Search for the strain along [001] under uniaxial stress that gives Zn6WTeN8 (Pm) a target volume per atom

The question is at which strain along [001] under uniaxial stress the volume per atom of Zn6WTeN8 (Pm) reaches 13.055 Å³, within 0.010 Å³. Calculations with PBE in CP2K 2026.2 answer it. Only the settings -2.4, -1.2, 0, +1.2 and +2.4 % are available for runs.

Run 1: +1.2 %. Result: 13.023 Å³. The current value is too low. It is known that stretching a crystal usually gives it more volume. The next setting is chosen on that basis. The run uses +2.4 %. It gives 13.089 Å³. Between +1.2 % and +2.4 % there is no further setting. Their results enclose the target of 13.055 Å³. Each result is outside the tolerance. The nearest is +1.2 %. It gives 13.023 Å³. The target would be reached at about +1.8 % on a straight line.